# Which biaxial strain in the (001) plane puts the Fermi velocity of NbW3 (Cmmm) where we want it

We want the biaxial strain in the (001) plane at which NbW3 (Cmmm) has a Fermi velocity of 7.05 ×10⁵ m/s, give or take 0.02 ×10⁵ m/s. The runs below use PW91 in SIESTA 5.4.2. You can't pick an arbitrary value here. Runs are possible only at -3, -1.5, 0, +1.5 and +3 %.

At 0 % the result is 7.34 ×10⁵ m/s.

Too high, but a single run doesn't show the trend. A second run at +3 % gives 7.05 ×10⁵ m/s. That is within the tolerance, so the search stops here.